### Finding a crystal with a set band gap among crystals that contain indium

Which of 9 crystals that contain indium has a band gap of 1.601 eV, within 0.040 eV? Candidates are calculated one at a time, using PW91 in FLEUR MaX-R8.1. Before these calculations, each structure was relaxed with PBEsol.

The table below gives the known mean atomic mass of each candidate.

| candidate | structure | mean atomic mass (u) |
|---|---|---|
| In2Cu | Cmmm | 97.73 |
| In3Sb2P | P3m1 | 103.16 |
| Sc4Al2GaInN8 | P2/m | 33.15 |
| InBN2 | P3m1 | 38.41 |
| Sc2GaInN4 | P2/m | 41.31 |
| SrLiIn3P4 | P-43m | 62.55 |
| InAu3 | Pmmn | 176.43 |
| In2Ag | I4/mcm | 112.50 |
| MgInSe2I | P2/m | 84.79 |

Earlier results for crystals that contain indium show a trend. Those with a higher mean atomic mass mostly have a smaller band gap. This guides the choice.

Candidate one is InAu3. Result: 0.000 eV.

The result is too low. Next is Sc2GaInN4, with a lower mean atomic mass (41.31 u). It gives 1.621 eV.

This is the crystal sought. The search ends after two runs.